To find which of 14 point defects in crystals that contain antimony reaches a defect formation energy of 0.434 eV within 0.100 eV, candidates are calculated in turn with SevenNet-0+D3(BJ) in SevenNet 0.13.0. The maximum shift of a host atom of each candidate is already known from earlier calculations and is listed in the table below.

| candidate | crystal structure | defect | max. shift of a host atom (Å) |
|---|---|---|---|
| SrZnSbF | P4/nmm | Sb vacancy, cell of 31 atoms | 0.36 |
| BiSbTe2Se | R3m | Sb-on-Se antisite (6-fold site), cell of 30 atoms | 0.07 |
| Al5Ga3Sb4P4 | R3m | Ga vacancy (site 2 of 3), cell of 47 atoms | 0.38 |
| GaSb | zinc blende | Ga-on-Sb antisite, cell of 32 atoms | 0.12 |
| Al2GaSb3 | P3m1 | Sb vacancy (next to 1 Al and 3 Ga), cell of 23 atoms | 1.07 |
| Al2SbAs | P-4m2 | As vacancy, cell of 31 atoms | 0.57 |
| KCdSb | P4/nmm | Sb-on-Cd antisite, cell of 24 atoms | 0.15 |
| Bi2SbTe3 | P3m1 | Sb-on-Bi antisite (site 2 of 4), cell of 36 atoms | 0.06 |
| InSbTe2Se | R3m | Sb vacancy, cell of 34 atoms | 0.15 |
| Sb2Te2Se | R3m | Sb-on-Te antisite (3-fold site), cell of 35 atoms | 0.13 |
| Bi2Sb2Te3Se3 | Pm | Se vacancy (next to 2 Bi and 4 Sb), cell of 29 atoms | 0.12 |
| BiSb3Te5Se | R3m | Bi-on-Sb antisite (site 3 of 3), cell of 30 atoms | 0.06 |
| SbI3 | P-31m | I vacancy, cell of 23 atoms | 0.21 |
| Ba2AlSbO6 | P4/mmm | O vacancy (next to 1 Al and 1 Sb), cell of 29 atoms | 0.31 |

Previous work on point defects in crystals that contain antimony indicates that a larger maximum shift of a host atom usually accompanies a higher defect formation energy. This relation helps decide which candidate to try next. We begin with the Sb vacancy in Al2GaSb3, for which the calculation gives 2.125 eV. Since the last result is too high, the As vacancy in Al2SbAs is chosen next for its smaller maximum shift of a host atom of 0.57 Å. The calculation gives 2.671 eV. The result for the As vacancy in Al2SbAs moved away from the target, contrary to the rule of thumb, so the maximum shift of a host atom is evidently not all that counts. The search continues. As the result exceeds the target, we turn to a crystal with a smaller maximum shift of a host atom, namely the Sb-on-Bi antisite in Bi2SbTe3 (0.06 Å), which yields 0.243 eV. The result lies below the target, so the next choice is the Ga-on-Sb antisite in GaSb, with a larger maximum shift of a host atom of 0.12 Å. This gives 0.490 eV. Its result matches the target of 0.434 eV within the tolerance, so the search stops after four runs with this crystal.